**BN (wurtzite): finding the biaxial strain in the (0001) plane that gives a target band gap**

The question addressed by these mBJ calculations in VASP 6.6.1 is at which biaxial strain in the (0001) plane the band gap of BN (wurtzite) equals 6.814 eV, within a tolerance of 0.008 eV. All crystals were first relaxed with PBE, and the calculations were then performed on the relaxed structures. Only the settings -0.75, 0, +0.75 and +1.5 % were available for the runs.

We start at -0.75 %, where the calculation yields 6.660 eV. The opening run sat at one end of the available settings, and the value it produced was too low. The remaining candidates all lie on one side, so 0 % comes next. Its result is 6.720 eV. A linear estimate from the last two results places the target near +1.18 %, so the next run is at +1.5 %, the closest available setting. It yields 6.816 eV. This is within the tolerance of the target, so the search ends here.